The aim was to find the strain along [001] under uniaxial stress that brings the band gap of Zn5TeSe2S2 (I-4m2) to 1.039 eV, within a tolerance of 0.009 eV, on the basis of PBEsol calculations carried out in Quantum ESPRESSO. Runs can be carried out only at 0, +1, +2 and +3 %, with no intermediate settings.

We began at 0 %, which yields 1.085 eV.

With the first run placed at one end of the range of settings and its result too high, all remaining candidates lie on a single side. Among them, +2 % comes next, and it gives 0.983 eV.

From a straight line through the last two points, the target should lie at roughly +0.9 %. The run at +1 %, the nearest setting available, yields 1.039 eV.

After three runs, the setting +1 % yields 1.039 eV, which satisfies the target of 1.039 eV.